Matching the density of Ta2O5 (Cmmm) to a target by changing the strain along [010] under uniaxial stress

This section finds the strain along [010] under uniaxial stress that gives Ta2O5 (Cmmm) a density of 7.638 g/cm³. The tolerance is 0.005 g/cm³. PBEsol calculations in VASP 6.6.1 are used. The available settings are -1.5, -0.75, 0, +0.75 and +1.5 %. No other settings can be run.

At 0 %, the first run gives 7.585 g/cm³. So far the value is too low. We know that stretching a crystal usually lowers its density. The search therefore moves to -1.5 % and obtains 7.635 g/cm³. This is within the tolerance, so the search ends.